This section looks for the pressure at which Pt3Sn (Cu3Au type) has a shear modulus of 81.6 GPa. A deviation of 0.8 GPa is allowed. The calculations use PBEsol in VASP. The set of possible settings is 0, 3, 6, 9 and 12 GPa, and no others can be run.

The first run, at 0 GPa, gives 69.3 GPa. The first result, taken at the outermost setting, was under the target. The search can only move one way from there, so 6 GPa followed, giving 77.9 GPa. I drew a straight line through the last two results. It meets the target at about 8.6 GPa. The nearest setting is 9 GPa, which gives 82.1 GPa. The result matches 81.6 GPa within the tolerance. So the search stops after three runs.